For YN (rock salt), we look for the shear strain between [001] and [110] that gives a band gap of 0.526 eV (within 0.004 eV). Calculations with r2SCAN in the unnamed code will tell us. The available settings are 0, +1.12, +2.25 and +3.38 %. No values in between can be computed here.

We start at +3.38 %. The result is 0.497 eV. The first run sat at the edge of the available settings. Its result was too low, so every remaining candidate lies on one side. We try +2.25 % and get 0.527 eV. That meets the tolerance. No further runs are needed. For the exact target of 0.526 eV, interpolation between the runs gives about +2.29 %.